Among 10 films with (10-10) faces, we look for one with an electron affinity of 3.82 eV, to within 0.10 eV. Calculations use r2SCAN in the unnamed plane-wave code, one candidate per run. Structural relaxation was done beforehand, with PBEsol. For each candidate, the band gap from earlier calculations is listed here.

```
candidate          crystal structure                     film  band gap (eV)
CdSe(10-10)                 wurtzite                   14.9 Å          1.484
RbKRhF6(10-10)                     –  10 Å, Rb at the surface          0.393
GaN(10-10)                  wurtzite                   11.0 Å          1.996
MgO(10-10)                         –  12 Å, Mg at the surface          3.725
AlGa3In2N6(10-10)               P31m                    4.9 Å          1.085
Cs5RbCl6(10-10)                P-3m1                   12.6 Å          4.014
Ga4InN5(10-10)                     –  14 Å, In at the surface          0.820
CsKRhF6(10-10)                     –  10 Å, Cs at the surface          0.369
Sn3Te2Se(10-10)                P-3m1                   15.1 Å          0.218
Pb2SeS(10-10)                   R-3m                    6.1 Å          0.228
```

Among films with (10-10) faces, a larger band gap has mostly gone with a smaller electron affinity in earlier results, and this guides which candidate we try. Candidate one: CdSe(10-10). Result: 4.45 eV. The last value is too high. A larger band gap points to GaN(10-10), at 1.996 eV, which gives 3.88 eV. This is the crystal we were looking for, so the search ends here.